The aim here is to find the share of V replaced by Ta at which the entropy at 298 K of V (bcc) comes to 35.7 J/(K·mol of atoms), within 0.6 J/(K·mol of atoms). Each step is a PBEsol calculation run in VASP 6.6.1. Since calculations could be done at 0, 25, 50, 75 and 100 % only, the question must be answered among these values.

Starting at 0 %, we find 30.0 J/(K·mol of atoms). Too low at the outermost setting: the remaining candidates all lie on one side. Moving to 50 %, we obtain 35.7 J/(K·mol of atoms). That is close enough to 35.7 J/(K·mol of atoms), and the search stops after two runs.